Which of 13 crystals that contain chlorine has a band gap of 2.0 eV, within 0.2 eV? Band gap is calculated for one candidate at a time with PBE in VASP 6.6.1. Values of the formation energy, known from earlier calculations, are:

| candidate | formation energy (eV/atom) |
|---|---|
| Ga7CCl12 (R-3) | -0.64 |
| Cs3BrCl2 (P-6m2) | -1.92 |
| NaCuCl2 (P4/mmm) | -0.99 |
| Li6CdCl8 (Fm-3m) | -1.68 |
| BiSb3PClO4 (Cm) | -0.91 |
| Ta2Cu2P3Cl3 (Amm2) | -0.40 |
| CsPbCl3 (Amm2) | -1.57 |
| CsPbICl2 (Pmmm) | -1.38 |
| Li2ICl (R-3m) | -1.52 |
| Ag6TeSCl2 (C2) | -0.20 |
| CsSnIBrCl (P4/mmm) | -1.27 |
| CsNaCl2 (Cmcm) | -1.89 |
| Cs2CdCl4 (I4/mmm) | -1.67 |

The choice of the next candidate follows a trend seen in earlier results for crystals that contain chlorine: a higher formation energy mostly comes with a smaller band gap. The search starts with Ta2Cu2P3Cl3, which gives 0.0 eV. Too low. Next candidate with a lower formation energy: NaCuCl2 (-0.99 eV/atom), result 0.3 eV. This is too low, so a crystal with a lower formation energy is next: Li2ICl, with -1.52 eV/atom. It gives 3.4 eV. A straight line through the last two results puts the target at a formation energy of about -1.28 eV/atom. Of the candidates left, CsSnIBrCl comes nearest, at -1.27 eV/atom, and it gives 0.4 eV. Linear estimate from the last two results: formation energy ≈ -1.40 eV/atom. Nearest remaining candidate: CsPbICl2 (-1.38 eV/atom), result 2.7 eV. Status: no match. Expected formation energy range, from the results so far and the search rule: -1.38 eV/atom to -1.27 eV/atom. Untried candidates in that range: none. Closest result: CsPbICl2, with 2.7 eV.